Among 13 crystals that contain arsenic, we seek one whose formation energy equals -0.28 eV/atom within 0.02 eV/atom, evaluating the candidates one after another with PBE+D3 in SIESTA.

The candidates and their known mean atomic mass are listed below.

| candidate | mean atomic mass (u) |
|---|---|
| In7As2P5 (Imm2) | 79.18 |
| Al4SbAs2P (Pm) | 51.31 |
| Mg3AsP (Pmm2) | 35.76 |
| AlGaSbAs (P3m1) | 73.35 |
| Ga5InSb3As3 (Cm) | 87.79 |
| GaIn4As2P3 (R3m) | 77.18 |
| Al2GaInSbAs5 (Cm) | 73.49 |
| SnPbAs2 (R3m) | 118.94 |
| In2AsP (Pca2_1) | 83.88 |
| Ge2As2O (Cmc2_1) | 62.22 |
| Ga3InAsP3 (Amm2) | 61.48 |
| BeGeAsP (I2_12_12_1) | 46.88 |
| Al3As2P (Imm2) | 43.63 |

Previous results for crystals that contain arsenic suggest that their formation energy mostly rises with the mean atomic mass, being higher where the mean atomic mass is higher. This relation guided which candidates were tried.

The first candidate is In7As2P5, whose formation energy comes out as -0.25 eV/atom. Since the result lies above the target, we turn to a crystal with a lower mean atomic mass, namely AlGaSbAs (73.35 u), which yields -0.27 eV/atom. This is the crystal that was sought, and the search ends here.